**Which of the crystals of space group Pmn2_1 that contain palladium has the wanted bulk modulus?**

We search 8 crystals of space group Pmn2_1 that contain palladium for a crystal whose bulk modulus is 151.25 GPa to within 1.00 GPa. Each candidate is calculated separately with PET-MAD-S 1.6, using UPET 0.3.1. The table below gives the formation energy for each candidate, taken from earlier calculations.

| candidate | formation energy (eV/atom) |
|---|---|
| Pd2GeSn | -0.4485 |
| PdPtGe2 | -0.4579 |
| ZnAlPd4 | -0.6706 |
| TiPdSi2 | -0.5063 |
| GaPd2Sb | -0.5154 |
| CuAgPdSn | -0.1237 |
| Ag2PdSn | -0.1496 |
| Pd2SiSn | -0.4855 |

Among crystals of space group Pmn2_1 that contain palladium, a higher formation energy has mostly gone with a lower bulk modulus in earlier results. This guides which candidate to try next.

The search begins with Pd2GeSn, for which the bulk modulus is 108.53 GPa. The result is too low. Going to a lower formation energy leads us to ZnAlPd4 (formation energy -0.6706 eV/atom), with a result of 151.24 GPa. This crystal meets the target within the tolerance, and no further candidates need to be checked.